Question: at which strain along [001] under uniaxial stress does the band gap of BaSrZr2O6 (Pmm2) reach 3.11 eV, within 0.01 eV? Calculations with LDA in SIESTA are used to answer it. The crystal structures had been relaxed with PBEsol before these calculations. Runs are available only at -3, -1.5, 0, +1.5 and +3 %.

The first run, at -1.5 %, gives 3.07 eV. A second point is needed to find the direction, as the value is too low. At 0 % it is 3.12 eV. The result meets the target (3.11 eV) within tolerance. Search complete. An exact value of 3.11 eV would correspond to roughly -0.30 %, interpolated between runs.